The biaxial strain in the (0001) plane at which AuSn (NiAs type) has a strain normal to the plane of -1.12 % (tolerance 0.10 %) is determined from a series of AM05 calculations with SIESTA. Calculations are available only at -2, -1, +1 and +2 %.

The search begins at +1 % with a result of -0.60 %. It is known that a crystal that is stretched in a plane usually gets thinner across it. As the value so far is too high, the search continued with +2 %. The result was -1.12 %. This meets the target within the tolerance. No further runs were made.